### PtReS4 (P2/m): adjusting pressure to reach a given lattice parameter c

Using CP2K 2026.2 at the rev-vdW-DF2 level, we searched for the pressure giving PtReS4 (P2/m) a lattice parameter c of 6.309 Å, within 0.001 Å. Only 0, 1, 2 and 4 GPa can be used as settings for the runs.

Starting at 0 GPa, we obtain 6.312 Å. Because pressure usually shortens the lattice parameters, a result that is too high calls for a move towards 1 GPa. That run gives 6.307 Å. The search ends without a match. The results for 0 GPa and 1 GPa, which are neighbours, bracket 6.309 Å, yet both fall outside the tolerance. 1 GPa comes closest with 6.307 Å. Linear interpolation puts the target at about 0.6 GPa.